At which biaxial strain in the (001) plane does the volume per atom of Ti3TaSi3Ge (Pmm2) come to 14.89 Å³, within 0.03 Å³? This is answered with MACE-MPA-0 in MACE. Values can be obtained at -2.4, -1.2, 0, +1.2 and +2.4 %, but not in between.

The first setting is 0 %. It gives 15.25 Å³. The next run uses -1.2 % and gives 15.07 Å³. This choice follows from the last result, which was too high, and from the fact that stretching a crystal usually gives it more volume. By a linear estimate from the last two runs, the target lies at about -2.4 %. The next run is at -2.4 %, the closest setting. It gives 14.91 Å³. This lies close enough to the target of 14.89 Å³. The search stops after three runs.